## Searching among crystals of four elements for a set value of minimum direct gap

The goal is to find, among 15 crystals of four elements, a crystal with a minimum direct gap of 1.64 eV. A deviation of 0.07 eV is accepted. The minimum direct gap of each candidate is computed separately with optB88-vdW in CP2K 2026.2. The crystal structures were relaxed beforehand with PBE.

The table below lists the mean atomic mass of each candidate, which is already known.

| candidate | mean atomic mass (u) |
|---|---|
| Sc2Ga2InN5 (R-3m) | 41 |
| ZrTiSn2O6 (Pmm2) | 47 |
| Al3Ga3As5N (Pmm2) | 57 |
| Al2InBN4 (Pm) | 29 |
| ZrTi2Pb3O9 (Pmm2) | 64 |
| YSc2Al2N5 (R-3m) | 30 |
| YSc4Al2N7 (R3m) | 30 |
| Al6Sb2As3P (P3m1) | 55 |
| Cu3AuSO (R3m) | 73 |
| YSc2In2N5 (R-3m) | 48 |
| Al2GaBN4 (Pm) | 24 |
| Ti4SN4O (Cm) | 30 |
| Al2Ga3InN6 (Cm) | 38 |
| LuMgAlC2 (P-4m2) | 50 |
| Ge2SnTeSe2 (P3m1) | 92 |

For crystals of four elements, earlier results link the mean atomic mass and the minimum direct gap. Where the mean atomic mass is higher, the minimum direct gap is mostly smaller. This guides the selection.

Candidate one is LuMgAlC2. Its calculated minimum direct gap is 1.21 eV. The target is higher than this result. A candidate with a lower mean atomic mass is therefore chosen. Al2Ga3InN6, at 38 u, gives 1.68 eV. The tolerance is met by this crystal. The search took two runs in total.